BiFeO3 (R3c): finding the pressure that gives a target mean nearest-neighbour distance

The aim is to find the pressure at which the mean nearest-neighbour distance of BiFeO3 (R3c) reaches 2.000 Å, within 0.002 Å. Calculations with PBE in VASP are used to answer this. Only the settings 0, 5, 10, 15 and 20 GPa were available for the runs.

The first run, at 0 GPa, gives 2.026 Å. At this point the result is too high. It is known that pressure usually brings the atoms closer together. This points the search toward 10 GPa, where the value is 2.013 Å. A linear estimate from the last two results places the target near 20.0 GPa, so the next run is at 20 GPa, the closest available setting. It yields 1.994 Å. A straight line through the last two runs reaches the target at about 16.8 GPa. The nearest available setting is 15 GPa, which gives 2.004 Å. Both neighbouring settings, 15 GPa and 20 GPa, miss the tolerance, although the target of 2.000 Å lies between their results. The search therefore reports 15 GPa as the closest, with 2.004 Å. Interpolating linearly between the two results gives an estimate of about 17.0 GPa.